### Finding the pressure that gives ZnSnO2 (Pmm2) a chosen band gap

We want to find the pressure at which ZnSnO2 (Pmm2) has a band gap of 1.171 eV, within 0.030 eV. To find it, we use calculations with PBEsol+D3(BJ), carried out in GPAW. Before these calculations, the structures had been relaxed with another method, PBE+D3(BJ). Calculations are available only at the following settings: 0, 2, 4 and 6 GPa.

We start at 0 GPa and obtain 1.239 eV. Since the first run already sat at one end of the range of settings and its value was too high, the remaining candidates all lie on one side of it. Of these, 4 GPa comes next, and it gives 0.958 eV. The target lies between the results at 0 GPa and 4 GPa, so the next run is at 2 GPa, between the two. It gives 1.154 eV. With this, the target of 1.171 eV is met within the tolerance, and the search is complete.